To settle which pressure yields a minimum direct gap of 3.438 eV for Zr2Al2O7 (C2/m), within 0.008 eV, a series of WC calculations was run in GPAW 26.7.0. These calculations started from structures already relaxed with r2SCAN. Because runs can only be performed at 0, 4, 8 and 12 GPa, the question comes down to choosing among these settings.

The first run, at 0 GPa, gives 3.567 eV. The search began at the edge of the range, where the result turned out too high. That narrowed the options to settings on one side only, and the following run, with 4 GPa, gives 3.443 eV. This result is close enough to the target of 3.438 eV, and the search stops.